## Searching crystals of space group Immm that contain oxygen for a target band gap

We look among 13 crystals of space group Immm that contain oxygen for a band gap of 0.50 eV, within 0.09 eV. The band gap is computed for a single candidate at a time, using PBE in GPAW 26.7.0.

The formation energy of every candidate is already known from earlier calculations. Here they are.

| candidate | formation energy (eV/atom) |
|---|---|
| ZrHf2O6 | -3.386 |
| WSiGe2O8 | -1.793 |
| Sr2PdO3 | -2.022 |
| Mg4CoO5 | -2.249 |
| GePb3O8 | -0.967 |
| SnSiO4 | -1.956 |
| HfSi2SnO8 | -2.382 |
| Mg2CuO3 | -1.885 |
| CrWO4 | -2.029 |
| PdPb2O3 | -0.727 |
| ZrHf2Si4SnO16 | -2.595 |
| Hf2GeO6 | -2.519 |
| Ti3SiO8 | -2.840 |

For crystals of space group Immm that contain oxygen, earlier results point one way. When the formation energy is higher, the band gap is mostly smaller. That helps decide which candidate to try.

1. The first candidate is ZrHf2O6. Its band gap comes out at 3.50 eV.
2. The result is above the target. We turn to a crystal with a higher formation energy: WSiGe2O8, at -1.793 eV/atom. Its result is 0.00 eV.
3. A linear estimate points to a formation energy near -2.021 eV/atom. The nearest remaining candidate is Sr2PdO3, with -2.022 eV/atom. Its result is 0.19 eV.
4. Draw a straight line through the last two points. It reaches the target at a formation energy of roughly -2.396 eV/atom. HfSi2SnO8, at -2.382 eV/atom, is the closest match left. It gives 2.31 eV.
5. A straight line through the last two results puts the target at a formation energy of about -2.075 eV/atom. Of the crystals left, CrWO4 comes closest, at -2.029 eV/atom. It gives 0.50 eV.

This is the crystal the search was looking for.